For 14 crystals that contain gallium, HSE06@PBE calculations in GPAW determine the minimum direct gap one crystal at a time until one matches 2.015 eV within 0.080 eV. The crystal structures come from an earlier relaxation with r2SCAN+D3(BJ). We already know the mean atomic mass of every candidate, as the following table shows.

<table>
<tr><th>candidate</th><th>structure</th><th>mean atomic mass (u)</th></tr>
<tr><td>GaInSeS</td><td>P6_3mc</td><td>73.9</td></tr>
<tr><td>AlGa3B2N6</td><td>Cm</td><td>28.5</td></tr>
<tr><td>Ga5InS6</td><td>Cm</td><td>54.6</td></tr>
<tr><td>Ga3In3Se4S2</td><td>Cm</td><td>77.8</td></tr>
<tr><td>Ga4Se3S</td><td>Cm</td><td>68.5</td></tr>
<tr><td>GaS</td><td>P-6m2</td><td>50.9</td></tr>
<tr><td>AlGaTe2</td><td>P3m1</td><td>88.0</td></tr>
<tr><td>GaSb3Te2SeS3</td><td>Cm</td><td>86.5</td></tr>
<tr><td>GaN5O14</td><td>I-4</td><td>18.2</td></tr>
<tr><td>GaTlS2</td><td>P-6m2</td><td>84.6</td></tr>
<tr><td>GaInTe2</td><td>P6_3mc</td><td>109.9</td></tr>
<tr><td>Ga3In3Te4Se2</td><td>Cm</td><td>101.8</td></tr>
<tr><td>Ga3InS4</td><td>P3m1</td><td>56.5</td></tr>
<tr><td>Ga4In4Se7S</td><td>Pm</td><td>82.7</td></tr>
</table>

In earlier results, crystals that contain gallium whose mean atomic mass is higher mostly show a minimum direct gap that is smaller. The choice of candidates relies on this.

First, we calculate Ga3In3Te4Se2 and obtain 1.152 eV.

Too low, so we choose Ga3In3Se4S2, whose mean atomic mass is lower at 77.8 u. Its result is 1.450 eV.

From a straight line through the last two points, the target lies at a mean atomic mass near 32.3 u. The nearest remaining crystal, AlGa3B2N6 at 28.5 u, returns 2.826 eV.

A linear estimate from the last two results places the target near a mean atomic mass of 57.6 u. The closest remaining candidate is Ga3InS4, at 56.5 u, which yields 2.180 eV.

A linear estimate through the last two results gives a mean atomic mass of about 63.7 u for the target. Ga4Se3S, at 68.5 u, comes closest among those left and yields 1.898 eV.

The results so far and the search rule suggest that the wanted crystal should have a mean atomic mass between 56.5 u and 68.5 u. No untried candidate falls in this range, so the search stops here. Across five runs, the closest value is 1.898 eV, for Ga4Se3S.